We calculate the volume per atom of FeI2 (CdI2 type) with rev-vdW-DF2 in VASP 6.6.1 at several values of the strain along [11-20] under uniaxial stress, and stop when it reaches 30.121 Å³ within 0.020 Å³. We restrict the search to -1, 0, +1 and +2 %, since the setup allows runs at these settings only.

At 0 %, the first calculation yields 29.978 Å³. The current value is too low, and stretching a crystal usually gives it more volume. The next run therefore uses +1 % and returns 30.133 Å³. The value is close enough to 30.121 Å³, so no further runs follow. If we interpolate between the runs, exactly 30.121 Å³ falls at about +0.92 %.